Finding the thickness of a film with (001) faces that gives Na4SnS4 (P-42_1c) a chosen band gap

We look for the thickness of a film with (001) faces at which Na4SnS4 (P-42_1c) has a band gap of 2.077 eV. A result within 0.005 eV of this counts as a match. All runs use PBE in VASP 6.6.1. Only the following settings are open to us for calculations: 3.5, 7, 10.5 and 14 Å. Any answer must come from one of these.

The first run, at 14 Å, gives 2.032 eV.

With 7 Å, the next run gives 2.077 eV. We chose this setting because the first run, made at one end of the range, gave a value that was too low, which leaves only the settings on one side. This is within the tolerance, so we stop. In total the search needed two runs.